### Selection of crystals of space group R-3m by maximum zone-centre phonon frequency without LO shift

The search seeks, among 15 crystals of space group R-3m, one with a maximum zone-centre phonon frequency without LO shift of 272.05 cm⁻¹ to within 20.00 cm⁻¹, calculating each candidate in turn with PBE in GPAW.

The volume per atom of each candidate, known from earlier calculations, is listed below.

| candidate | volume per atom (Å³) |
|---|---|
| YInN2 | 13.76 |
| SrMgCl4 | 25.30 |
| NaYF4 | 14.32 |
| CdPbSe2 | 26.54 |
| Sn2SeS | 26.27 |
| ScCuTe2 | 24.38 |
| Sb3As | 29.57 |
| SrSi2 | 25.11 |
| Ge2B13 | 9.36 |
| CuScO2 | 13.04 |
| BaSrF4 | 18.65 |
| Ge2SeS | 21.27 |
| ZrTaB2 | 13.30 |
| GeSnTe2 | 29.73 |
| AgBiS2 | 22.57 |

Candidates are selected according to a trend among crystals of space group R-3m: earlier results show that a larger volume per atom mostly goes with a lower maximum zone-centre phonon frequency without LO shift. Starting with AgBiS2, the result is 238.73 cm⁻¹. Since the value is too low, Ge2SeS follows, with its smaller volume per atom of 21.27 Å³. The result is 192.13 cm⁻¹. With Ge2SeS the result moved away from the target, so volume per atom is an imperfect guide. To raise the result, BaSrF4, with a smaller volume per atom of 18.65 Å³, is calculated next: 287.59 cm⁻¹. This crystal is therefore the one sought, and the search ends.